## Screening crystals of the CdI2 type by longitudinal speed of sound

The search covers 10 crystals of the CdI2 type. The goal is a longitudinal speed of sound of 4.32 km/s, within 0.10 km/s. Each candidate is calculated in turn with r2SCAN in the unnamed plane-wave code. For all candidates the mean atomic mass is known in advance.

```
candidate  mean atomic mass (u)
TiMo2                        80
Ag2F                         78
NbMo2                        95
SrSi2                        48
Nb2Si                        71
Nb2C                         66
NbRe2                       155
TiW2                        139
In2Au                       142
Ga2Au                       112
```

The candidates are crystals of the CdI2 type. In earlier results for such crystals, a higher mean atomic mass mostly went with a lower longitudinal speed of sound. This rule guides the search.

The search starts with In2Au. The result is 2.46 km/s. The value is too low. So the next pick is NbMo2, whose mean atomic mass is lower, at 95 u. It gives 6.18 km/s. A straight line through the last two results puts the target at a mean atomic mass of about 118 u. Of the candidates left, Ga2Au is closest, at 112 u. It gives 3.04 km/s. Nothing was found in three runs. By the search rule and the results so far, the mean atomic mass of the wanted crystal lies between 95 u and 112 u. No candidate left to try falls there. The closest was Ga2Au's, 3.04 km/s.